Screening films with (001) faces for a wanted value of electron affinity

I search 14 films with (001) faces for an electron affinity of 2.107 eV, allowing 0.100 eV. One candidate at a time, I compute the electron affinity with LDA in Quantum ESPRESSO. The geometries come from a prior relaxation with PBEsol. I start from the band gaps found in earlier calculations, listed here for each candidate.

| candidate | crystal structure | film | band gap (eV) |
|---|---|---|---|
| GaInO3(001) | C2/m | 11.8 Å | 0.561 |
| Ba2BrCl3(001) | – | 9 Å, Br at the surface | 4.928 |
| Zn3Hg2F10(001) | – | 8 Å, Hg at the surface | 2.119 |
| Zn3Cd2F10(001) | – | 8 Å, Cd at the surface | 2.733 |
| Ba2Cl3F(001) | – | 9 Å, F at the surface | 4.820 |
| NbNO(001) | P2_1/c | 10.2 Å | 1.539 |
| CsSbO2(001) | C2/c | 9.4 Å | 2.340 |
| Ba2ICl3(001) | – | 9 Å, I at the surface | 4.126 |
| RbTcO4(001) | I4_1/a | 6.5 Å | 3.625 |
| ZrGeO4(001) | I4_1/a | 10.5 Å | 3.764 |
| RuSe2(001) | Pa-3 | 11.9 Å | 0.440 |
| PbS(001) | rock salt | 5.9 Å | 1.510 |
| MgSiO3(001) | C2/c | 7.4 Å | 3.046 |
| ZnF2(001) | – | 8 Å, Zn at the surface | 3.426 |

I choose using a trend from earlier results for films with (001) faces: where the band gap is larger, the electron affinity is mostly smaller.

First I calculate RbTcO4(001): 4.093 eV. To bring the value down I need a larger band gap, so I calculate Ba2BrCl3(001) (4.928 eV) and find 2.117 eV. This is the crystal I was looking for, found after two runs.